## Which share of As replaced by P gives Al2InAs3 (P3m1) the lattice parameter c we want?

I want the lattice parameter c of Al2InAs3 (P3m1) to come to 19.59 Å, within 0.02 Å, and I search for the share of As replaced by P that achieves this with PBEsol calculations in VASP. I can only run the calculations at 0, 33.3, 50, 83.3 and 100 %, so the answer must be picked from these settings.

Starting at 33.3 %, I obtain 20.04 Å. The value is above the target. With a single run I cannot tell the direction, so I try 50 % next and get 19.92 Å. Drawing a straight line through the last two results, I expect the target near 96 %. I run the closest available setting, 100 %, and get 19.52 Å. The target lies between the results at 50 % and 100 %, so I try 83.3 %, which lies between them. It gives 19.64 Å. I have to stop without a setting that fits. 83.3 % and 100 % sit next to each other and bracket 19.59 Å, but each result is outside the tolerance. Of the two, 83.3 % comes closest at 19.64 Å. On a straight line between them, the target would be met at about 90 %.